The goal is a minimum direct gap of 0.66 eV for Si5Ge (P3m1), within 0.03 eV. We vary the biaxial strain in the (0001) plane and calculate each setting with optB86b-vdW in VASP. We relax the crystal structures with PBE before these calculations. We can run the calculations only at -2, -1, 0, +1 and +2 %.

Our first run uses 0 % and returns 0.73 eV. This is too high, and one run does not show which way to go, so we try +1 % next. It gives 0.56 eV. We find no setting that hits 0.66 eV. The results for 0 % and +1 % sit on either side of it, both outside the tolerance. Of the two, 0 % is closer, with 0.73 eV. A straight line through both results crosses 0.66 eV near +0.4 %.